Target: an effective electron mass of 0.181 mₑ, with a tolerance of 0.010 mₑ, from a pool of 9 crystals that contain selenium. We calculate candidates one by one with vdW-DF-cx in VASP. Earlier calculations give the band gap of each candidate. The table below lists them.

| candidate | band gap (eV) |
|---|---|
| NbAu3Se4 (P-43m) | 0.48 |
| NbAg3Se4 (P-43m) | 1.38 |
| InSbSe3 (R3m) | 0.35 |
| Na2Se3 (Cmc2_1) | 0.53 |
| Ga4TeSe2S (P3m1) | 0.54 |
| GaInSe2 (P6_3mc) | 0.43 |
| Li2Se (antifluorite) | 2.95 |
| Na2Se2S (Cmc2_1) | 0.64 |
| Al4TeSe2S (P3m1) | 0.59 |

For crystals that contain selenium, earlier results point to a pattern: when the band gap is larger, the effective electron mass is mostly larger as well. We choose candidates with that in mind.

First up is GaInSe2, which gives 0.080 mₑ. The result falls short, so we pick Al4TeSe2S, whose band gap is larger at 0.59 eV. We get 0.457 mₑ. A linear estimate through the last two points suggests a band gap near 0.47 eV. NbAu3Se4, with 0.48 eV, is the nearest candidate left, and it gives 0.186 mₑ. That matches the target 0.181 mₑ within the tolerance, so this is the crystal we wanted.